# Finding the strain along [001] under uniaxial stress that gives GaIn2N3 (Cm) the mean nearest-neighbour distance we want

Here is how I looked for the strain along [001] under uniaxial stress that brings the mean nearest-neighbour distance of GaIn2N3 (Cm) to 2.0596 Å, within 0.0007 Å. All runs used PBE in the unnamed plane-wave code. For the setting itself, the options are limited to -2.4, -1.2, 0, +1.2 and +2.4 %.

First I tried 0 % and got 2.0560 Å. With the current value too low, and given that stretching a crystal usually moves its atoms apart, the sensible next step was +2.4 %. It produced 2.0638 Å. Drawing a straight line through the last two results puts the target near +1.1 %, so I went to the closest setting, +1.2 %, and got 2.0598 Å. Since that falls inside the tolerance, no further runs were needed. In total it took three runs.